# Screening of crystals of space group C2/m for a specified formation energy

Among 8 crystals of space group C2/m, a crystal with a formation energy of −2.849 eV/atom, within 0.090 eV/atom, was sought by calculating the formation energy of one candidate after another with PBE in GPAW. The mean nearest-neighbour distance of each candidate is known from earlier calculations and is listed in the following table.

| candidate | mean nearest-neighbour distance (Å) |
|---|---|
| K2AgF4 | 2.339 |
| CrGa4 | 2.707 |
| TiO2 | 1.866 |
| TaAlO4 | 1.884 |
| Mg2Ti3O8 | 1.967 |
| AlRh | 2.578 |
| Cs4NF | 2.945 |
| MgMoPb2O6 | 2.086 |

In earlier results for crystals of space group C2/m, the mean nearest-neighbour distance and the formation energy mostly rise together, and this relation guided which candidate came next. The first candidate is Cs4NF, whose formation energy comes out as −0.550 eV/atom. The result lies above the target, and the search moves to a smaller mean nearest-neighbour distance. For MgMoPb2O6 (2.086 Å) the calculation yields −1.783 eV/atom. The value being too high, the search turns to TiO2, which has a smaller mean nearest-neighbour distance (1.866 Å). Its calculated value is −3.032 eV/atom. The straight line connecting the two most recent results reaches the target at a mean nearest-neighbour distance of about 1.898 Å, so TaAlO4, with 1.884 Å, is calculated next. It gives −2.897 eV/atom. Its result meets the target of −2.849 eV/atom within the tolerance, which identifies it as the crystal sought.